Here the goal is a band gap of 0.33 eV for InAgO2 (R-3m), within 0.01 eV, and the setting to vary is pressure. All runs use PBEsol in GPAW. As for the grid, it covers 0, 4, 8 and 16 GPa and nothing in between, since no other settings could be run.

I began at 0 GPa and got 0.27 eV. With the first run at the end of the range already too low, the search could only move one way. Running 8 GPa gave 0.37 eV. From a linear estimate through the last two runs, the target should be near 4.8 GPa. The closest available setting, 4 GPa, gives 0.33 eV. Close enough: the result is within tolerance, and three runs were needed in total.